This search asks which of 10 crystals that contain oxygen reaches a band gap of 2.9 eV, within 0.1 eV. The band gap is computed for a single candidate at each step, with PBEsol+D3 in SIESTA 5.4.2. Structural relaxation was done in a separate step with PBEsol, ahead of these calculations.

For every candidate, the mean atomic mass is already known and listed here.

| candidate | structure | mean atomic mass (u) |
|---|---|---|
| MgZnSiO4 | I2_12_12_1 | 26.0 |
| LaAlO3 | cubic perovskite | 42.8 |
| Cd2As2O7 | C2/m | 44.2 |
| AlInCdO4 | R3m | 45.5 |
| Si2GeSnO8 | P3 | 31.3 |
| LiH2BrO | Cmcm | 21.0 |
| Sr6Li2SbAsO12 | R-3 | 42.2 |
| SiGeSn2O8 | I-4 | 38.8 |
| ZnSiO3 | Imm2 | 28.3 |
| Li2GeO3 | Cmc2_1 | 22.4 |

In earlier results for crystals that contain oxygen, mean atomic mass and band gap mostly move in opposite directions: a higher mean atomic mass tends to mean a smaller band gap.

For LiH2BrO, the first candidate, we obtain 4.6 eV. That is too high, so the next candidate should have a higher mean atomic mass: SiGeSn2O8, with 38.8 u. It gives 1.4 eV. A straight line through the last two results puts the target at a mean atomic mass of about 30.5 u. Of the crystals left, Si2GeSnO8 comes nearest, at 31.3 u, and gives 2.9 eV. With this result within the tolerance, we have found our crystal after three runs in total.